## Finding the strain along [110] under uniaxial stress that gives AlCu (P4/mmm) a set minimum optical phonon frequency

At which strain along [110] under uniaxial stress does the minimum optical phonon frequency of AlCu (P4/mmm) come to 216 cm⁻¹, within 1 cm⁻¹? We find out with PBEsol in VASP 6.6.1. Only a fixed set of settings is available: -2.25, -1.5, -0.75 and 0 %.

At 0 % the calculation gives 227 cm⁻¹.
The first run used a setting at one end of the range and gave a value that is too high. Only settings on one side remain. The next run therefore uses −1.5 %, which gives 220 cm⁻¹.
We draw a straight line through the last two results. It hits the target near −2.36 %. We run at −2.25 %, the closest setting, and get 217 cm⁻¹.
This meets the target of 216 cm⁻¹. The search ends.

For reference, the table collects all runs in order.

| strain (%) | min. optical phonon at Γ (cm⁻¹) |
|---|---|
| 0 | 227 |
| −1.5 | 220 |
| −2.25 | 217 |